Selecting one of the crystals that contain gallium by its band gap

This experiment searches 12 crystals that contain gallium for a band gap of 0.731 eV, allowing 0.100 eV either way. Each candidate is calculated separately with PBEsol+D3(BJ), using GPAW.

The mean nearest-neighbour distance of each candidate is known from earlier calculations and is listed in the table below.

```
candidate     structure  mean nearest-neighbour distance (Å)
GaSe                R3m                                 2.44
AlGaIn2O6            R3                                 1.97
LiGaO2             R-3m                                 2.04
Ga3AsP2           P-4m2                                 2.38
Al4GaInAs6         C222                                 2.45
GaIn2AsP2          P3m1                                 2.45
GaIn2As3           P3m1                                 2.52
Ga4C              Pm-3m                                 2.31
AlGa2Sb3           P3m1                                 2.62
GaAs        zinc blende                                 2.44
GaAl3N4           P-4m2                                 1.90
AlGa2InP4         P-42m                                 2.38
```

The choice of candidates is guided by a trend seen in earlier results for crystals that contain gallium: where the mean nearest-neighbour distance is larger, the band gap is mostly smaller.

We start with GaIn2AsP2. Its band gap comes out as 0.172 eV. Since the value is too low, the next crystal should have a smaller mean nearest-neighbour distance. The choice is Ga3AsP2, at 2.38 Å, and it yields 1.294 eV. Because the last result exceeds the target, GaSe is taken next for its larger mean nearest-neighbour distance of 2.44 Å. Its result is 0.750 eV. This crystal is the one that was looked for, so the search ends here.